We look for the pressure at which MgCdSn2S4 (Cmmm) has a mean nearest-neighbour distance of 2.6878 Å. A deviation of up to 0.0040 Å is accepted. Each run is a PBE calculation with VASP. Runs can be done at 0, 2, 4, 6 and 8 GPa and nowhere else. Any answer has to come from one of these settings.

The first run, at 0 GPa, gives 2.7725 Å. The search stands at a value that is too high. It is known that pressure usually brings the atoms closer together. Following that, the next setting is 2 GPa. It gives 2.7473 Å. From a linear estimate, the target lies at about 6.7 GPa. We pick 6 GPa, the nearest available setting, and get 2.6999 Å. The direction was right, but the step was too small. The next run is at 8 GPa, and it gives 2.6789 Å. The target of 2.6878 Å lies between the results for 6 GPa and 8 GPa. These two settings are neighbours. Neither result falls within the tolerance. The nearest is 8 GPa, at 2.6789 Å. A linear estimate puts the matching setting at about 7.2 GPa.